For CuO (Cmce), the biaxial strain in the (001) plane giving an in-plane stress of -6.2 GPa within 0.6 GPa is sought by calculation (r2SCAN+rVV10, VASP). Runs can be set up at -2.4, -1.2, +1.2 and +2.4 %. Intermediate settings are not possible.

At +2.4 % the first run gives 4.8 GPa.

So far the value is too high. The next run uses +1.2 %, chosen because more stretching needs more tensile stress. It gives 2.6 GPa.

The last two runs, joined by a straight line, put the target near -3.6 %. At -2.4 %, the nearest setting, the result is -6.4 GPa.

The target was -6.2 GPa, and this result is within tolerance. Done.